Here, PBE0@PBE calculations in GPAW locate the number of layers that gives GeSe (Pnma) a minimum direct gap of 2.25 eV to within 0.01 eV. The calculations use crystal structures relaxed beforehand with another method, rev-vdW-DF2. Runs are possible at 1, 2, 3 and 4 layers only.

A first run at 3 layers returns 2.13 eV. The result lies below the target. A second run at 1 layer shows the direction and gives 2.25 eV. The value falls within the tolerance of the target, which ends the search.